### A screen of crystals of space group P1 by band gap

To find a crystal with a band gap of 0.6 eV, within 0.1 eV, candidates from a set of 10 crystals of space group P1 are calculated one by one. The calculations use HSE03 in VASP 6.6.1. The calculations use structures that had first been relaxed with r2SCAN.

The following table shows the mean atomic mass of all candidates, known in advance.

| candidate | mean atomic mass (u) |
|---|---|
| ZnCu2GeTeSe3 | 78.7 |
| AlGa2In3Sb6 | 103.5 |
| ScAl6Ga4InN12 | 32.0 |
| AlGa6InN8 | 42.0 |
| ZnCd4HgSe5S | 95.2 |
| AlGaInSb3 | 96.1 |
| Al3Ga2InSb6 | 88.8 |
| Ga3InS6 | 51.6 |
| GaIn3S6 | 60.7 |
| Zr2HfTiO8 | 44.7 |

Among crystals of space group P1, earlier results suggest that the band gap mostly falls as the mean atomic mass rises. The search uses this to choose the next candidate. The first candidate is Zr2HfTiO8, and its band gap comes out as 4.5 eV. Too high, so the next choice is AlGa2In3Sb6, whose mean atomic mass is higher (103.5 u). The result is 0.6 eV. The search stops here, since this crystal is the one that was looked for.